The task is to find, among 12 crystals of space group P-3m1, one whose linear thermal expansion coefficient at 300 K is 14.04 ×10⁻⁶/K, within 0.40 ×10⁻⁶/K. Candidates are calculated one after another with PET-OMAD-S in UPET 0.3.1. From earlier calculations, the bulk modulus of each candidate is already known:

\begin{tabular}{lr}
\hline
candidate & bulk modulus (GPa) \\
\hline
BaCd2P2 & 54 \\
Sc2AlN3 & 221 \\
Sc3Au2Pt & 120 \\
Y2O3 & 147 \\
Sr2CaBi2 & 29 \\
CuPdSb2 & 96 \\
SiGe & 76 \\
Sc2GaN3 & 206 \\
ZrHf2C3 & 225 \\
Sc2InN3 & 197 \\
Y3AgIr2 & 112 \\
Sc3Ag2Ir & 113 \\
\hline
\end{tabular}

The choice is guided by earlier results for crystals of space group P-3m1, where a higher bulk modulus mostly went along with a smaller linear thermal expansion coefficient at 300 K.

The first candidate is Y3AgIr2, with a linear thermal expansion coefficient at 300 K of 10.61 ×10⁻⁶/K.

The result is below the target, which points to a crystal with a lower bulk modulus. For BaCd2P2, with a bulk modulus of 54 GPa, the value obtained is 12.38 ×10⁻⁶/K.

That's too low, so next is a crystal with a lower bulk modulus: Sr2CaBi2, at 29 GPa. It gives 14.23 ×10⁻⁶/K.

That matches the target within the tolerance. This crystal is the one we were looking for.